Here we want to know what biaxial strain in the (0001) plane brings the mean nearest-neighbour distance of ZnS (R3m) to 2.331 Å, within a tolerance of 0.001 Å. Each step is a calculation with Stillinger-Weber using LAMMPS. In this tutorial, the only settings we can run are -3, -2, -1 and 0 %.

At 0 %, the first run comes out at 2.341 Å.

So far the value is too high. Since stretching a crystal usually moves its atoms apart, the next setting should lie on the side this points to, so we try -1 %. It gives 2.331 Å.

That is within the tolerance of the target, so the search is finished.